Question: which of 11 crystals of space group R-3m that contain oxygen has a shear modulus of 28.49 GPa, within 2.00 GPa? Shear modulus was calculated one candidate at a time with r2SCAN in the unnamed plane-wave code.

Each candidate already has a calculated volume per atom from earlier work. These are the values:

| candidate | volume per atom (Å³) |
|---|---|
| ScAgO2 | 13.8 |
| AlGaCu2O4 | 10.4 |
| MgHgO2 | 13.3 |
| Cu3AgO2 | 14.1 |
| AlGaAu2O4 | 11.6 |
| GaAgO2 | 12.0 |
| InCuO2 | 13.7 |
| ZnCdO2 | 11.3 |
| AlGaAg2O4 | 11.5 |
| CuBiO2 | 17.2 |
| NaCoO2 | 9.3 |

Among crystals of space group R-3m that contain oxygen, a larger volume per atom has mostly gone with a lower shear modulus in earlier results, so the search uses that.

I started with NaCoO2. Result: 104.57 GPa.

Since the value is too high, a larger volume per atom is needed. Cu3AgO2, with 14.1 Å³, gives 9.39 GPa.

A linear estimate through the last two runs gives about 13.1 Å³ in volume per atom. The closest candidate not yet run is MgHgO2, at 13.3 Å³. It gives 29.67 GPa.

This crystal meets the target within the tolerance. Total: three runs.